The task is to identify, among 12 crystals of space group I-4 that contain nitrogen, one with a minimum direct gap of 3.64 eV within 0.10 eV. Calculations with HSE06@PBE in GPAW 26.7.0 are carried out for one candidate at a time. Before the present calculations, PBEsol had been used to relax the crystal structures.

Each candidate's mean atomic mass, known beforehand, is given in the following table.

```
candidate  mean atomic mass (u)
Mg2SiSnN4                  31.4
HfSi5N8                    30.8
Al2GaInN4                  36.8
KLi3H8N4                    7.8
MgIn2GeN4                  47.8
SnC5N8                     20.8
AlNO4                      17.5
YGaIn2N4                   55.5
LiH2N                       5.7
Ge5SnN8                    42.4
Li3AgH8N4                  12.0
AlGaIn2N4                  47.8
```

For crystals of space group I-4 that contain nitrogen, a higher mean atomic mass has mostly been accompanied by a smaller minimum direct gap in earlier results. This relation is used to direct the search. The search started from Ge5SnN8, for which the calculated minimum direct gap is 2.78 eV. The last result is too low, so a crystal with a lower mean atomic mass was taken next: Al2GaInN4, with a mean atomic mass of 36.8 u. It gave 3.29 eV. A straight line through the last two results places the target at a mean atomic mass of about 33.0 u. Of the remaining candidates, Mg2SiSnN4 comes nearest, at 31.4 u, and it gave 3.69 eV. The result matches the target of 3.64 eV, so this is the crystal that was looked for.